We screen 13 crystals with the cubic perovskite structure for a lattice parameter a of 4.0440 Å, within 0.0100 Å, calculating one candidate after another with vdW-DF in SIESTA 5.4.2.

The mean atomic mass of each candidate is already known:

```
candidate,mean atomic mass (u)
CaMoO3,36.80
PbZrO3,69.28
MgTaO3,50.65
HfPbO3,86.74
KTaO3,53.61
PbTiO3,60.61
TaCdO3,68.27
CaHfO3,53.31
LaAlO3,42.78
TaHgO3,85.91
CaSnO3,41.36
SrTiO3,36.70
VAlO3,25.18
```

For crystals with the cubic perovskite structure, earlier results show mean atomic masses and lattice parameters a rising together in most cases, and the choice of candidates follows this.

We start with CaMoO3, which gives 3.9962 Å.

This is too low, so a crystal with a higher mean atomic mass is next: LaAlO3, at 42.78 u. It gives 3.8514 Å.

The result for LaAlO3 runs against the rule of thumb and away from the target, showing that more than the mean atomic mass counts. The search goes on. Since the value falls short of the target, TaCdO3 follows, with a higher mean atomic mass (68.27 u) and a result of 4.0500 Å.

This is within tolerance of the target, 4.0440 Å, so this crystal is the one sought. The search took three runs.